The task in this entry is to find the biaxial strain in the (001) plane at which the band gap of MnS (I-4m2) comes to 1.134 eV, with a tolerance of 0.009 eV. I use PBEsol in GPAW with local orbitals. The structures used here had been relaxed beforehand with PBE, not with the method of the calculations themselves. For this question I am restricted to runs at -2, -1, 0, +1 and +2 %.

The run at 0 % comes first and gives 1.093 eV.

Too low. To find the direction I need a second point, and at +1 % I obtain 1.139 eV.

This meets the target of 1.134 eV within the tolerance, so no further run is needed.